## Search over biaxial strain in the (001) plane for a target density of V5O9 (P-1)

This search looks for the biaxial strain in the (001) plane that gives V5O9 (P-1) a density of 4.716 g/cm³, within 0.009 g/cm³. All runs use PBEsol in the unnamed plane-wave code. The choice is limited to 0, +0.8, +1.6 and +2.4 %. Runs at other settings are not possible.

First setting 0 %. The value comes out as 4.825 g/cm³. Current value: too high. Since stretching a crystal usually lowers its density, the search moves toward +1.6 %. The run at +1.6 % gives 4.737 g/cm³. Not far enough yet. Going on to +2.4 % gives 4.693 g/cm³. Result: no available setting fits. The target of 4.716 g/cm³ falls between +1.6 % and +2.4 %. Neither result is within the tolerance. Best result: +1.6 %, with 4.737 g/cm³. A straight line between the two would hit the target near +1.98 %.